**Searching crystals that contain platinum for a target maximum atomic spin moment**

Among 10 crystals that contain platinum, we search for one whose maximum atomic spin moment is 2.542 μB within 0.100 μB. The candidates are calculated one by one with PBEsol, using the unnamed plane-wave code.

The candidates and their density of states near the Fermi level, as known from earlier calculations, are these:

```
candidate,structure,DOS within 0.2 eV of the Fermi level (states/eV per atom)
CoNi2Pt,C2/m,1.23
Fe2Ni4PdPt,Pmmm,0.81
CoPt,WC type,0.97
CoCuPtRu,P4mm,0.88
NiPt,R-3m,1.46
CoPt,P4/mmm,1.10
GdPt3,Cu3Au type,0.67
Ni6PdPt,Pmm2,1.82
MnGaPt2,Heusler,0.52
ErPt2Si2,I4/mmm,1.53
```

In crystals that contain platinum, as earlier results show, the maximum atomic spin moment mostly decreases as the density of states near the Fermi level becomes higher. This served as our guide in the search.

1. Our first candidate, GdPt3, gives a maximum atomic spin moment of 6.916 μB.
2. Since the value is too high, the next choice is ErPt2Si2, with a higher density of states near the Fermi level of 1.53 states/eV per atom. Its result is 2.531 μB.

Since this crystal meets the target, we stop here.